Among crystals of space group P3m1, a crystal with the wanted band gap

Among 12 crystals of space group P3m1, the aim is to find a crystal with a band gap of 1.698 eV, within 0.070 eV. The calculations use TPSS in VASP and treat one candidate at a time. Structural relaxation had been done earlier, with PBE. The mean atomic mass of each candidate is already known and is listed below.

```
candidate  mean atomic mass (u)
SiC                       20.05
Mg2PCl                    28.76
Si2Ge2PbC                 70.11
Al4As3P                   45.46
Nb2Mo2CN3                 53.97
Ga4As3P                   66.83
LiCrAsCl                  42.33
TaSi3C4                   39.16
In4As3P                   89.38
Zn5BeTeS5                 51.98
Ga2InB3N6                 30.89
Hg2AsBr                  139.00
```

Since earlier results for crystals of space group P3m1 show that those with a higher mean atomic mass mostly have a smaller band gap, the mean atomic mass of each candidate offered a guide to where its band gap would lie.

The first result is that of Nb2Mo2CN3: 0.000 eV.

This is too low, so a crystal with a lower mean atomic mass is next: SiC, whose mean atomic mass is 20.05 u. It gives 1.718 eV.

With this, the search has found the crystal it was looking for after two runs.